A crystal with a Debye temperature of 239.47 K within 20.00 K is sought among 12 crystals that contain zirconium. The calculations, performed one candidate at a time, employ PBE in GPAW. The candidates and their known mean atomic mass are listed as follows.

| candidate | structure | mean atomic mass (u) |
|---|---|---|
| ZrHfN2 | P4/mmm | 74.4 |
| ZrCrN2 | P4/mmm | 42.8 |
| ZrTaSi2 | Pmmm | 82.1 |
| ZrTiPb2O6 | P4/mmm | 64.9 |
| ZrWC | P3m1 | 95.7 |
| Ba2ZrTiO6 | P4mm | 51.0 |
| ZrAl3 | Cu3Au type | 43.0 |
| ZrC | zinc blende | 51.6 |
| PbZrO3 | cubic perovskite | 69.3 |
| ZrMoTe8 | P422 | 120.8 |
| ZrO2 | fluorite | 41.1 |
| ZrN | rock salt | 52.6 |

As earlier results for crystals that contain zirconium show, candidates whose mean atomic mass is higher usually have a Debye temperature that is lower. The search is steered by this trend. The first candidate is PbZrO3, with a calculated Debye temperature of 429.45 K. This result is too high, so a crystal with a higher mean atomic mass is chosen next: ZrMoTe8, with a mean atomic mass of 120.8 u. It gives 188.83 K. The result being too low, the search proceeds to ZrWC, whose mean atomic mass of 95.7 u is lower. It returns 374.27 K. The search thus closes without a result. Within the framework of the guiding rule, the results indicate that the wanted crystal should have a mean atomic mass from 95.7 u to 120.8 u, a range that contains none of the untried candidates. The closest result, obtained for ZrMoTe8, was 188.83 K.